**Worked exercise: setting the lattice parameter a of Ga2SeS (R3m) through the pressure**

Task: find the pressure that gave Ga2SeS (R3m) a lattice parameter a of 3.6037 Å, to within 0.0050 Å. The calculations were done with PBE+D3(BJ) in GPAW 26.7.0. Calculations were limited to the settings 0, 1.5, 3, 4.5 and 6 GPa.

We began at 3 GPa and obtained 3.6381 Å. The result so far was too high. Since pressure usually shortens the lattice parameters, the next run used 6 GPa, which gave 3.5911 Å. Treating the last two results as lying on a straight line gave an estimate of about 5.2 GPa, so the next run was made at 4.5 GPa, yielding 3.6138 Å. Between 4.5 GPa and 6 GPa there were no further settings to try. The target, 3.6037 Å, lay between their results, and both missed it by more than the tolerance. The closest result was 3.6138 Å, from 4.5 GPa. A linear interpolation reached the target at about 5.2 GPa.